The task is to find the strain along [11-20] under uniaxial stress that brings the band gap of ScAlN2 (P3m1) to 3.989 eV, within 0.005 eV, using G0W0@PBE in VASP 6.6.1. These calculations start from structures relaxed earlier with another method, namely PBE. Our options for the calculation are 0, +1.2, +2.4 and +3.6 %. Any answer has to be one of these.

At 0 %, the first calculation comes out at 4.085 eV. Look at where we started: an end of the range, and the value was already too high. Only one direction is left, so we go to +2.4 %, which gives 4.037 eV.

Since the step was in the right direction but too small, +3.6 % is next, and it gives 3.986 eV. Close enough to 3.989 eV, and the search ends after three runs.

Putting it all together, this table has each run in sequence, first to last.

```
strain (%)  band gap (eV)
0                   4.085
2.4                 4.037
3.6                 3.986
```